### Which pressure brings Ti2Ta3NbC6 (C2) to the desired density

For Ti2Ta3NbC6 (C2), the aim was to find the pressure at which the density reaches 10.83 g/cm³, to within 0.03 g/cm³. The calculations were made with PBE in Quantum ESPRESSO 7.5. The calculations can only be carried out at 0, 5, 10 and 20 GPa, so the answer is limited to these settings.

At 0 GPa, the first calculation gave 10.21 g/cm³. It is known that pressure raises the density. As the value was too low, the next run used 10 GPa, and the result was 10.54 g/cm³. On a straight line through the two latest runs, the target falls at about 18.8 GPa. The run at 20 GPa, the closest available, gave 10.84 g/cm³. As this is within the tolerance, no further runs were needed. The search took three runs in total.